**Searching among crystals that contain copper for a prescribed Debye temperature**

Among 13 crystals that contain copper, the aim is a Debye temperature of 174 K (tolerance 10 K). Candidates are calculated one by one using MACE-MPA-0+D3(BJ) in MACE. The table lists each candidate with its known mean atomic mass.

\begin{tabular}{lr}
\hline
candidate & mean atomic mass (u) \\
\hline
MgCu2GeTe4 (I-4) & 92 \\
CuAgCl2 (P4/mmm) & 61 \\
AlGaCu2O4 (C2/m) & 36 \\
Y4Cu4Se3SO4 (I4mm) & 59 \\
ScGaCu2O4 (P-3m1) & 38 \\
CuSiPS (R3m) & 39 \\
In2Cu2TeS3 (C2) & 73 \\
ScIn2Cu3O6 (C2/m) & 47 \\
GaCu2BS4 (I-4) & 42 \\
CdCu2GeTe4 (I-4) & 103 \\
CuAgS (Cmcm) & 68 \\
VCu3SeS3 (R3m) & 52 \\
Cu2HgSiSe4 (I-4) & 84 \\
\hline
\end{tabular}

The choice of the next candidate follows a trend seen in earlier results for crystals that contain copper: a higher mean atomic mass mostly accompanies a lower Debye temperature.

1. The first candidate is ScGaCu2O4, with a Debye temperature of 413 K.
2. The result exceeds the target. We turn to MgCu2GeTe4, whose mean atomic mass is higher at 92 u, and obtain 169 K.

With the target of 174 K met, this crystal is the one sought, found after two runs.